The mean nearest-neighbour distance of SnS2 (CdI2 type) depends on the strain along [11-20] under uniaxial stress. The aim is a value of 2.5842 Å, within 0.0010 Å. The runs use PBE+D3(BJ) in ABINIT. Calculations are available only at -3, -2, -1 and 0 %.

Run 1 is at -3 % and gives 2.5609 Å. A result that is too low calls for a change of setting. The change is chosen because stretching a crystal usually moves its atoms apart. -2 % is taken next. It yields 2.5686 Å. By a straight line through the last two results, the target lies at about 0.0 %. Of the available settings, 0 % is nearest. It yields 2.5848 Å. The result matches the target of 2.5842 Å within the tolerance. No further run is needed.